Screening crystals of three elements for a wanted minimum direct gap

Using FLEUR with PBE, candidates among 14 crystals of three elements are calculated one by one until one has a minimum direct gap of 1.99 eV, within 0.09 eV.

Candidates with their known mean atomic mass:

| candidate | structure | mean atomic mass (u) |
|---|---|---|
| AlGa2P3 | P3m1 | 43.23 |
| ZnCdSe2 | P-4m2 | 83.93 |
| Pb2SeS | P4/mmm | 131.36 |
| KInF4 | I-4m2 | 38.32 |
| Li2AgF3 | P-3m1 | 29.79 |
| SnClF | P4/nmm | 57.72 |
| HfTiS4 | Pc | 59.10 |
| Mg2TeS | P3m1 | 52.07 |
| ScInN2 | P-4m2 | 46.95 |
| MgZnO2 | P-4m2 | 30.42 |
| HfSn3O8 | Cmmm | 55.22 |
| KNaO | half-Heusler | 26.03 |
| BaTiO3 | cubic perovskite | 46.64 |
| HfSi3O8 | P2/m | 32.56 |

For crystals of three elements, earlier results link a higher mean atomic mass with a smaller minimum direct gap in most cases. Candidates are picked with this in mind.

Starting with HfTiS4, the minimum direct gap comes out at 0.65 eV. The result lies below the target. The next candidate therefore has a lower mean atomic mass: Li2AgF3, at 29.79 u, which gives 2.31 eV. Linear estimate: target at a mean atomic mass near 35.44 u. Of the remaining candidates, HfSi3O8 at 32.56 u comes closest. Result: 1.84 eV. To bring the value up, MgZnO2 is chosen (mean atomic mass 30.42 u, lower). Result: 1.91 eV. Close enough to 1.99 eV, so this crystal is the answer. Stopped after four runs.